The question is at which pressure the lattice parameter a of SiGeO4 (C2/m) reaches 8.694 Å, within 0.003 Å. I answered it with rigid-ion Morse calculations in LAMMPS 22 Jul 2025. Runs are only possible at 0, 1.5, 3 and 6 GPa, so I'll stick to those.

First I tried 3 GPa. That gives 8.660 Å.

At this point the value is too low. Since pressure usually shortens the lattice parameters, I moved to 0 GPa, which gave 8.695 Å.

Since this is within the tolerance, I ended the search here.

For exactly 8.694 Å, interpolation between the runs gives about 0.09 GPa.